### Which biaxial strain in the (001) plane gives the wanted density for TiO (C2/m)

This search looks for the biaxial strain in the (001) plane that gives TiO (C2/m) a density of 4.82 g/cm³. The tolerance is 0.01 g/cm³. Each run uses SevenNet-l3i5 in SevenNet. The search is limited to -1, 0, +1 and +2 %. Runs cannot be made at any other setting.

A first calculation at 0 % gives 4.88 g/cm³.

So far the result is too high. Since stretching a crystal usually lowers its density, the search moves to +1 %. That run gives 4.82 g/cm³.

The result meets the target of 4.82 g/cm³ within the tolerance. The search stops after two runs.